## Biaxial strain in the (0001) plane required for a given strain normal to the plane of YTaCu8Ag2 (R3m)

The target is a strain normal to the plane of 0.96 % ± 0.20 % for YTaCu8Ag2 (R3m). The biaxial strain in the (0001) plane is varied, and each setting is evaluated with PBE in GPAW 26.7.0. Of all conceivable settings, runs are possible only at -2, -1, +1 and +2 %.

An initial calculation at -2 % resulted in 1.72 %. It is known that a crystal that is stretched in a plane usually gets thinner across it. Because the current value is too high, +1 % was chosen next, and it yielded -0.77 %. A linear estimate from the last two results places the target near -1.1 %. The closest available setting is -1 %, which gave 0.83 %. The target of 0.96 % is thereby met within the tolerance, and the search was stopped.

A complete list of the runs, in the order in which they were performed, is given in the table below.

```json
[
  {"strain (%)": -2, "normal strain (%)": 1.72},
  {"strain (%)": 1, "normal strain (%)": -0.77},
  {"strain (%)": -1, "normal strain (%)": 0.83}
]
```